Which strain along [0001] under uniaxial stress gives FeCoNi (P3m1) a volume per atom of 10.651 Å³, within 0.010 Å³, is the question here, and calculations with PBEsol in VASP settle it. We restrict the runs to -2, -1, 0, +1 and +2 %, and no intermediate settings are computed.

The search starts at +1 %, where the result is 10.685 Å³.

The value so far is too high. Since stretching a crystal usually gives it more volume, the search moves to 0 %, which gives 10.626 Å³. Neither 0 % nor +1 % brings the result within the tolerance, although the target of 10.651 Å³ lies between their values. The search therefore reports 0 % as the closest, with 10.626 Å³, and estimates from a straight line between the two that the target lies at about +0.4 %.